For WTeSe (single layer), the biaxial strain in its plane is to be found at which the film height comes to 3.40 Å ± 0.01 Å. Each setting is calculated with LDA in GPAW. We can perform runs at 0, +1.2, +2.4 and +4.8 %, but at no other settings.

At 0 %, the starting point, the calculation gives 3.47 Å. The value obtained at the extreme setting used first is too high. This leaves only the settings on one side to be examined, beginning with +2.4 %, for which the calculation gives 3.40 Å. With this the target of 3.40 Å is met within the tolerance, and the search is complete.